This search looked for a crystal among 11 crystals of space group Cm whose minimum direct gap was 0.48 eV to within 0.07 eV. Each candidate was calculated separately with r2SCAN+D3(BJ) in the unnamed code. These calculations started from structures that had already been relaxed with PBE.

The candidates and their known mean atomic mass were as follows.

| candidate | mean atomic mass (u) |
|---|---|
| Na4SiGeO6 | 24 |
| Ga3InAs4 | 78 |
| Sn4Se5S3 | 80 |
| Ga3InN4 | 48 |
| Ga3InP4 | 56 |
| GaIn2N3 | 57 |
| Zn2Cd3S5 | 63 |
| ZnCd2HgSe4 | 101 |
| Ga4SbAs2P | 73 |
| AlIn5N6 | 57 |
| Sc2AlInN4 | 36 |

In earlier results for crystals of space group Cm, a smaller minimum direct gap was mostly found where the mean atomic mass was higher. This trend guided the search.

For the first candidate, Ga3InN4, the calculated minimum direct gap was 1.21 eV.

The result was above the target, so the next candidate had a higher mean atomic mass. This was Zn2Cd3S5 (63 u), which gave 1.76 eV.

The result for Zn2Cd3S5 moved away from the target, against the rule of thumb, so mean atomic mass was not all that counted. The search continued. Being too high, the value called for a crystal with a higher mean atomic mass. Sn4Se5S3, at 80 u, was chosen and gave 0.68 eV.

The value was too high. The search moved to a higher mean atomic mass with ZnCd2HgSe4 (101 u), which gave 0.51 eV.

With a result within the tolerance around the target of 0.48 eV, this crystal was taken as the match after four runs.